Searching films that contain sodium for a given electron affinity

To find which of 8 films that contain sodium reaches an electron affinity of 2.42 eV (within 0.06 eV), I calculated candidates one after the other using WC in GPAW. For the geometries, I used structures relaxed with PBEsol.

Here is the band gap for each candidate, taken from earlier calculations:

| candidate | crystal structure | film | band gap (eV) |
|---|---|---|---|
| NaBiS2(11-20) | R-3m | 4.0 Å | 2.3 |
| Na3PS4(001) | – | 14 Å, S at the surface | 2.4 |
| Na3Bi(0001) | P6_3/mmc | 4.8 Å | 0.2 |
| Na3PTeS3(001) | – | 14 Å, Te at the surface | 1.6 |
| Na3PS3O(001) | – | 14 Å, O at the surface | 2.4 |
| NaCl(110) | rock salt | 11.9 Å | 4.3 |
| Na3PSeS3(001) | – | 14 Å, Se at the surface | 2.1 |
| NaLiAl2O4(010) | C2/m | 7.1 Å | 3.2 |

To choose, I relied on what earlier results show for films that contain sodium: where the band gap is larger, the electron affinity is mostly smaller.

I started with Na3PSeS3(001), which gave 3.63 eV.

To bring the value down, I chose NaCl(110), with a larger band gap of 4.3 eV, and it gave 1.91 eV.

The last two results, joined by a straight line, point to a band gap of about 3.6 eV. Among those left, NaLiAl2O4(010) is closest with 3.2 eV. Its result was 2.11 eV.

With the result too low, Na3PS3O(001) came next because of its smaller band gap (2.4 eV). It gave 2.43 eV.

That matches the target of 2.42 eV, so the search among the crystals ended here after four runs.